Which of 10 crystals of two elements has an elastic constant C44 of 67.14 GPa, to within 4.00 GPa? The elastic constant C44 is calculated with PET-OMat-S in UPET, one candidate at a time. Each candidate has a known volume per atom from earlier calculations. They are as follows.

| candidate | volume per atom (Å³) |
|---|---|
| MoB (I4_1/amd) | 10.380 |
| CeMg (CsCl type) | 27.983 |
| ZrN (rock salt) | 12.134 |
| Ni7W (Fm-3m) | 11.372 |
| Li2S (antifluorite) | 15.411 |
| ScGa3 (Cu3Au type) | 17.532 |
| Si9Sn (I-4) | 21.629 |
| Ge3Pb (P3m1) | 28.623 |
| ZnSe (P4_2/mnm) | 24.871 |
| ScRu (CsCl type) | 16.561 |

Among crystals of two elements, a larger volume per atom has mostly gone with a lower elastic constant C44 in earlier results. The search uses this as a guide, within crystals of two elements.

The search starts with MoB, whose elastic constant C44 comes out at 169.16 GPa.

Above the target, so the search moves to a larger volume per atom. ZnSe, with 24.871 Å³, gives 20.52 GPa.

A straight line through the two latest results meets the target at a volume per atom of about 20.326 Å³. Si9Sn (21.629 Å³) is the nearest still untried, and it gives 65.13 GPa.

This crystal is the one sought. The search is complete after three runs.